# The minimum direct gap of crystals that contain carbon and the choice of a crystal

Calculations with r2SCAN in VASP are used to find which of 9 crystals that contain carbon has a minimum direct gap of 1.19 eV, within 0.20 eV. They are made for one candidate at a time.

The table below lists the mean nearest-neighbour distance of each candidate, as known from earlier calculations.

| candidate | structure | mean nearest-neighbour distance (Å) |
|---|---|---|
| Cu2CN2 | I4/mmm | 1.5872 |
| Li2CO3 | P6_3/mmc | 1.6068 |
| CaCO3 | Ama2 | 1.5031 |
| CaMgC2O6 | R-3 | 1.4778 |
| CO2 | P4_12_12 | 1.3730 |
| Ca2C | antifluorite | 2.7157 |
| SrC2 | P-1 | 1.7634 |
| CaCN2 | R-3m | 1.5388 |
| In2H2C | I-4m2 | 2.0353 |

Within crystals that contain carbon, earlier results show a larger mean nearest-neighbour distance mostly paired with a smaller minimum direct gap, and this is what guides the choice here.

The first candidate is CO2, whose minimum direct gap comes out as 7.52 eV. Since the value is too high, the next candidate is Ca2C, with a larger mean nearest-neighbour distance of 2.7157 Å. Its result is 0.41 eV. Since the value is too low, the next candidate is In2H2C, with a smaller mean nearest-neighbour distance of 2.0353 Å. Its result is 1.32 eV. With this, the crystal that matches the target of 1.19 eV has been found.